**Tuning the c-axis Drude plasma energy of Al (fcc) by biaxial strain in the (001) plane**

Question: at which biaxial strain in the (001) plane does the c-axis Drude plasma energy of Al (fcc) come to 12.581 eV, within 0.020 eV? I answer it with PBE+D4 calculations in VASP. I have no settings other than -1.5, -0.75, +0.75 and +1.5 % to work with.

At +1.5 % the result is 12.280 eV. I started at one end of the available settings and the value was too low. Every remaining setting lies on one side. With +0.75 % the value is 12.293 eV. Right direction, but not far enough. I go on to -0.75 %. It gives 12.486 eV. Drawing a straight line through the last two results, I expect the target at about -1.49 %. At -1.5 %, the nearest setting, the result is 12.590 eV. That meets the target of 12.581 eV, and I end the search.